This search determines the share of Sc replaced by In that gives ScN (rock salt) a bulk modulus of 197.4 GPa within 1.0 GPa. Each run is an r2SCAN calculation in VASP 6.6.1. Only the following settings can be computed: 0, 25, 50, 75 and 100 %.

The first run, at 0 %, gives 213.3 GPa. The first run used the setting at one end of the range. Its value was too high. Only settings on one side are left, so 50 % is next. It gives 198.0 GPa. With this result the target of 197.4 GPa is met within the tolerance, after two runs in total.